Finding the biaxial strain in the (001) plane at which Ti3IrSi4 (Pm) reaches a target volume per atom

Which biaxial strain in the (001) plane gives Ti3IrSi4 (Pm) a volume per atom of 14.195 Å³? We accept results within 0.009 Å³. The calculations use MACE 0.3.16 with MACE-MPA-0. We can only run the calculation at -1, -0.5, 0, +0.5 and +1 %. No other settings are available.

We start at 0 %. The result is 14.277 Å³.

The last run gives a value that is too high. The next setting follows from the fact that stretching a crystal usually gives it more volume. It is −0.5 %, and it gives 14.233 Å³.

A linear estimate puts the target at about −0.93 %. We choose the nearest setting, −1 %. The run gives 14.192 Å³.

The result lies within the tolerance of the target value. We stop.